We searched 12 crystals that contain molybdenum for a volume per atom of 14.650 Å³ (tolerance 0.200 Å³), calculating one candidate after another with RPBE in the unnamed plane-wave code.

Known values of the mean atomic mass for the candidates are as follows.

| candidate | structure | mean atomic mass (u) |
|---|---|---|
| CuPt2Mo2 | I4mm | 129.1 |
| CoMo | R-3m | 77.4 |
| CoMo | CsCl type | 77.4 |
| Al2CuMo2 | I4mm | 61.9 |
| NbW2Mo | Pmmm | 139.1 |
| Ba2ZnMoO6 | Fm-3m | 53.2 |
| CoMo | P4/mmm | 77.4 |
| CuRh2Mo2 | I4mm | 92.3 |
| Ba2FeMoO6 | Fm-3m | 52.2 |
| HfMoN2 | P-6m2 | 75.6 |
| TiMoN2 | P-6m2 | 43.0 |
| ZrMoN2 | P-6m2 | 53.8 |

Earlier results for crystals that contain molybdenum suggest that the volume per atom is mostly larger where the mean atomic mass is higher, and the search uses this as a guide. For TiMoN2, the first candidate, the volume per atom is 9.969 Å³. Too low. A higher mean atomic mass should help, so CuPt2Mo2 (129.1 u) comes next, giving 15.043 Å³. That is too high, so next is a crystal with a lower mean atomic mass: CuRh2Mo2, at 92.3 u. It gives 14.551 Å³. This crystal matches the target of 14.650 Å³, and the search stops.